## Search over biaxial strain in the (0001) plane for a target minimum direct gap of AlGaInP3 (P3m1)

The question addressed is at which biaxial strain in the (0001) plane the minimum direct gap of AlGaInP3 (P3m1) reaches 1.009 eV, within 0.006 eV. This is answered by PBE calculations in VASP 6.6.1. The choice of setting is confined to -3, -2, -1 and 0 %, as runs cannot be performed anywhere else.

A first run was made at -2 %, giving 1.113 eV.

This value is too high, and from a single run the direction of the correction cannot be told, so a second run was made at 0 %. It gave 1.013 eV.

The value is accepted, since it falls within the tolerance of the target. The search ends after two runs.